Screening of sheets that contain zirconium for a set ionisation energy

r2SCAN+rVV10 calculations in VASP are run one candidate at a time to find which of 8 sheets that contain zirconium has an ionisation energy of 6.81 eV, within 0.06 eV.

For the candidates, earlier calculations provide the band gap listed here.

| candidate | form | band gap (eV) |
|---|---|---|
| ZrSnS4 | 5 layers | 0.39 |
| ZrI2 | single layer | 0.54 |
| ZrHfSn2S8 | single layer | 1.65 |
| ZrIN | 2 layers | 0.99 |
| Zr2HfSnSe8 | single layer | 0.49 |
| ZrS2 | single layer | 1.53 |
| ZrNCl | single layer | 2.20 |
| ZrHfSn2Se8 | single layer | 0.93 |

For sheets that contain zirconium, earlier results indicate that the ionisation energy is mostly higher where the band gap is larger, which informs the choice of candidate.

First, ZrI2 is calculated, giving 4.34 eV.

Since the result is too low, ZrNCl is chosen for its larger band gap (2.20 eV). It gives 6.93 eV.

ZrHfSn2S8 follows, as its band gap of 1.65 eV is smaller and the last result was too high. The result is 6.94 eV.

Contrary to the rule of thumb, the value for ZrHfSn2S8 is further from the target, so more than band gap matters. The search proceeds. Since the result is too high, ZrS2 is chosen for its smaller band gap (1.53 eV). It gives 6.79 eV.

That value lies within the tolerance, and the search among crystals ends here after four runs.